The aim is to find the pressure at which the lattice parameter c of GaInO3 (C2/m) reaches 6.6846 Å, within 0.0100 Å. Calculations with r2SCAN in the unnamed code answer this. Only the settings 0, 4, 8 and 16 GPa are accessible in the calculations.

The first run, at 0 GPa, gives 6.7556 Å.

It is known that pressure usually shortens the lattice parameters. With the current value too high, this fixes the side on which the next setting lies. The run at 4 GPa gave 6.6839 Å.

The target was 6.6846 Å, and this result lies within the tolerance. The search therefore ends.